The question here is at which pressure the density of ZnCdF4 (Cmmm) reaches 5.30 g/cm³, within 0.03 g/cm³, and we answer it with PBEsol calculations in Quantum ESPRESSO. The calculations can only be carried out at 0, 3, 6, 9 and 12 GPa, so the answer has to come from among these settings.

A first run at 0 GPa comes out at 5.24 g/cm³. Our current value is too low. Physics points the way here: pressure raises the density. Following that, we moved to 6 GPa and obtained 5.53 g/cm³. Since the results at 0 GPa and 6 GPa bracket the target, we try 3 GPa, which lies between them, and get 5.39 g/cm³. Between the neighbouring settings 0 GPa and 3 GPa the result passes the target of 5.30 g/cm³, yet neither of them lands within the tolerance. The closest we can get is 0 GPa, which gives 5.24 g/cm³. A linear estimate between the two places the target at about 1.2 GPa.